Identification of a crystal of prescribed defect formation energy among germanium vacancies

The question is which of 9 germanium vacancies has a defect formation energy of 3.268 eV, within 0.100 eV. Candidates were calculated one after another with PBEsol using the unnamed code.

For each candidate, the outward shift of the neighbours is known from previous calculations and is shown in the table below.

```
candidate	crystal structure	defect	mean outward shift of neighbours (Å)
SiGeSn2	P3m1	Ge vacancy (next to 4 Si), cell of 31 atoms	-0.6
Ti3Co3SiGe2	P-6	Ge vacancy (next to 3 Co and 6 Ti), cell of 26 atoms	-0.1
Ti6Ni16Ge7	Fm-3m	Ge vacancy (site 2 of 2), cell of 28 atoms	-0.1
GeSn	zinc blende	Ge vacancy, cell of 31 atoms	-0.4
Si2GeN4	Pm	Ge vacancy (site 2 of 2), cell of 41 atoms	0.0
Ge2Sn3C	P3m1	Ge vacancy (site 2 of 2), cell of 23 atoms	-0.4
Si5Ge3C2	Cm	Ge vacancy (site 2 of 3), cell of 29 atoms	-0.4
Ge7Sn	Pmn2_1	Ge vacancy (site 6 of 7), cell of 31 atoms	-0.3
Ge3As4	P31c	Ge vacancy (site 2 of 2), cell of 27 atoms	-0.6
```

For germanium vacancies, earlier results indicate that the defect formation energy is mostly higher where the outward shift of the neighbours is larger. This was taken into account when the candidates were chosen.

For the Ge vacancy in GeSn, the first candidate, the calculation gave 1.709 eV. A crystal with a larger outward shift of the neighbours was needed after this low value, and the Ge vacancy in Ge7Sn, at -0.3 Å, was calculated, giving 1.997 eV. As the value fell short of the target, the Ge vacancy in Ti3Co3SiGe2, whose outward shift of the neighbours is larger at -0.1 Å, was calculated next and gave 3.213 eV. With this, the sought crystal was found after three runs in total.